## Matching a target maximum atomic spin moment among crystals of space group P3m1

Among 14 crystals of space group P3m1, which one reaches a maximum atomic spin moment of 1.9 μB, within 0.1 μB? Calculations with PBEsol in GPAW go through them one at a time. The table below shows each candidate's volume per atom, as found in earlier calculations.

| candidate | volume per atom (Å³) |
|---|---|
| VSiC2 | 10.847 |
| Co2Pt2SiGe | 13.419 |
| MnCd3As2I2 | 31.720 |
| Co4PtRu2Si2Ge2 | 12.926 |
| MnCdSe2 | 26.255 |
| V3Pd3Pt2Ge2 | 16.618 |
| Fe6Si3Ge2Sn | 13.668 |
| NiAuPd2 | 14.452 |
| CrFeTeSe | 17.031 |
| Ti2NbVCr2N6 | 9.122 |
| InCoAu2 | 16.628 |
| Mn2AsCl | 23.255 |
| Co3NiSiGe | 10.817 |
| LiCrPBr | 17.468 |

Earlier results for crystals of space group P3m1 show that those with a larger volume per atom mostly have a larger maximum atomic spin moment, which helps guide the choice.

The search opens with Co2Pt2SiGe, and the result is 0.8 μB.

Too low, so the next pick has a larger volume per atom. That is CrFeTeSe, at 17.031 Å³, and it comes out at 2.8 μB.

A linear estimate from the last two results points to a volume per atom of about 15.406 Å³. The closest remaining candidate is NiAuPd2 (14.452 Å³), which gives 0.8 μB.

The last two results, taken on a straight line, suggest a volume per atom of roughly 15.870 Å³. Nearest to that among the rest is V3Pd3Pt2Ge2 (16.618 Å³), giving 1.4 μB.

Below target. Next is InCoAu2, chosen for its larger volume per atom (16.628 Å³), and it gives 1.5 μB.

The results so far, together with the search rule, narrow the wanted volume per atom to between 16.628 Å³ and 17.031 Å³. Unfortunately, no candidate left to try falls there, so the search ends here. The closest value we saw was 1.5 μB, for InCoAu2.